## Reaching a target volume per atom for GaN (wurtzite) by adjusting the strain along [0001] under uniaxial stress

Which strain along [0001] under uniaxial stress gives GaN (wurtzite) a volume per atom of 11.64 Å³? We accept any result within 0.01 Å³. To find out, we run PET-OMat-S calculations in UPET 0.3.1. Keep in mind that only a few settings are available. They are -3, -2, -1 and 0 %.

We begin at 0 %. The first run gives 11.75 Å³. The current value is too high. Here the physics helps, since stretching a crystal usually gives it more volume. The next setting is therefore -1 %. It gives 11.67 Å³. We moved in the right direction, but not far enough. The next run is further on, at -2 %. It gives 11.60 Å³. No setting hits the target this time. The neighbours -2 % and -1 % give results on either side of 11.64 Å³. Neither is within the tolerance. The nearer one is -1 %, at 11.67 Å³. If we join the two results with a straight line, it reaches the target at about -1.4 %.